## Target lattice parameter a in crystals of space group Pm-3m

The question is which of 8 crystals of space group Pm-3m reaches a lattice parameter a of 5.7318 Å, with a tolerance of 0.0600 Å. Candidates are calculated individually with PBEsol+D3(BJ) in SIESTA.

Each candidate's mean atomic mass is known beforehand and is given in the table below.

```
candidate  mean atomic mass (u)
Ca4TeSe3                   65.6
Mg3ZnO4                    25.3
Na4BrCl3                   34.8
Mg3TeC                     42.5
Ca4Te3Se                   77.8
Sr3MgO4                    43.9
SrMg3O4                    28.1
Li8S3O                     14.0
```

In earlier results for crystals of space group Pm-3m, the mean atomic mass and the lattice parameter a mostly rise together: a higher mean atomic mass comes with a larger lattice parameter a. This is used to select candidates. The first candidate is Ca4Te3Se, with a lattice parameter a of 6.1205 Å. Above target. Next is Ca4TeSe3, chosen for its lower mean atomic mass (65.6 u), with the result 5.9145 Å. Since the value is above the target, a crystal with a lower mean atomic mass is chosen next. This is Sr3MgO4 (43.9 u), which gives 4.9515 Å. Result of the search: no match. To meet the target of 5.7318 Å, the wanted crystal should have a mean atomic mass between 43.9 u and 65.6 u, judging from the computed values and the rule used to choose candidates. No untried candidate lies in this range. The best result was 5.9145 Å, for Ca4TeSe3.